Which of 14 crystals of space group Pbam has a formation energy of −0.8292 eV/atom, within 0.0800 eV/atom? The formation energy is calculated for one candidate at a time, with r2SCAN in the unnamed plane-wave code.

The table lists the mean nearest-neighbour distance of each candidate, taken from earlier calculations.

\begin{tabular}{lr}
\hline
candidate & mean nearest-neighbour distance (Å) \\
\hline
Ca2PtO4 & 2.120 \\
Nb2Pd3Se8 & 2.479 \\
Sc2Pt3Si2 & 2.528 \\
Ca2Ir2O5 & 2.056 \\
Nb2Pd3Te8 & 2.655 \\
Zn2SiO4 & 1.850 \\
Nb2S5 & 2.287 \\
Nb2Pd3S8 & 2.362 \\
Cd2SnO4 & 2.129 \\
Ca2Co2O5 & 1.974 \\
Ca2SnO4 & 2.154 \\
Cd2SiO4 & 1.936 \\
Ca2Mn2O5 & 2.003 \\
Ta2O5 & 1.857 \\
\hline
\end{tabular}

Earlier results for crystals of space group Pbam show that those with a larger mean nearest-neighbour distance mostly have a higher formation energy. This guides the choice of candidates.

Calculating Nb2Pd3Se8 first gives a formation energy of −0.7294 eV/atom. The result lies above the target. The next candidate therefore has a smaller mean nearest-neighbour distance: Nb2Pd3S8, at 2.362 Å, which gives −0.8504 eV/atom. This crystal is the one that was looked for, and the search ends here.